Goal: find which of 13 crystals that contain bromine has a density of 4.688 g/cm³, within 0.100 g/cm³. Candidates are calculated one at a time with r2SCAN in VASP 6.6.1. Each candidate's mean atomic mass is known beforehand:

| candidate | mean atomic mass (u) |
|---|---|
| Cs4CdPb3Br12 (Im-3m) | 111.22 |
| Cs2TeBrF6 (Fm-3m) | 58.73 |
| Zn2PBr (P3m1) | 60.41 |
| CuAg3Br4 (Pm-3m) | 88.35 |
| CdBiS2Br (C2/m) | 93.08 |
| CaBrCl (P2_12_12) | 51.81 |
| RbInBr4 (P2_1/c) | 86.65 |
| ZnBe2Br6 (C222) | 62.54 |
| Cs2AgAsBr6 (Fm-3m) | 92.80 |
| K2BrCl (P4/mmm) | 48.39 |
| KYBr2Cl2 (R3m) | 59.79 |
| Sn2Pb2P2BrCl (P2/m) | 103.64 |
| Cs3BiBr6 (Fm-3m) | 108.71 |

Among crystals that contain bromine, a higher mean atomic mass has mostly gone with a higher density in earlier results, and the choice follows this.

Run 1, Zn2PBr: 4.177 g/cm³. Since the value is too low, we pick ZnBe2Br6, whose mean atomic mass is higher at 62.54 u. The result is 3.041 g/cm³. ZnBe2Br6 goes against the expected trend and lands further from the target, so more than mean atomic mass matters here. The search continues. Since the value is too low, we pick Cs2AgAsBr6, whose mean atomic mass is higher at 92.80 u. The result is 4.678 g/cm³. That matches the target of 4.688 g/cm³, so this crystal is the one sought. The search ends after three runs.